Search over the biaxial strain in the (100) plane for a target mean nearest-neighbour distance of In2AsP (Pm)

The biaxial strain in the (100) plane at which the mean nearest-neighbour distance of In2AsP (Pm) reaches 2.5978 Å, within 0.0004 Å, is sought by calculations with GFN1-xTB in tblite 0.8.0. Calculations are available for 0, +0.5, +1 and +1.5 % only.

At +0.5 %, the first run yields 2.5950 Å.
The result is too low, and stretching a crystal usually moves its atoms apart. The next setting is therefore +1.5 %, for which 2.6006 Å is obtained.
A straight line through the last two runs reaches the target at about +1.00 %. The nearest available setting, +1 %, gives 2.5978 Å.
The target of 2.5978 Å is met within the tolerance, and the search is stopped.

The runs are summarised in the following table, in the order in which they were carried out.

| strain (%) | mean nearest-neighbour distance (Å) |
|---|---|
| 0.5 | 2.5950 |
| 1.5 | 2.6006 |
| 1 | 2.5978 |